### Density of Bi2TeI (R-3m) as a function of biaxial strain in the (0001) plane

At what biaxial strain in the (0001) plane is the density of Bi2TeI (R-3m) equal to 7.713 g/cm³, within 0.008 g/cm³? PBE+D3(BJ) calculations in VASP 6.6.1 give the answer. The available settings are -1.5, -0.75, 0, +0.75 and +1.5 %, and no others can be run.

A run at 0 % yields 7.627 g/cm³.
−0.75 % comes next, because stretching a crystal usually lowers its density and the value so far is too low. It gives 7.666 g/cm³.
The last two results, joined by a straight line, hit the target at about −1.65 %. A run at −1.5 %, the nearest setting, gives 7.712 g/cm³.
The result lies within the tolerance, so no further run is needed.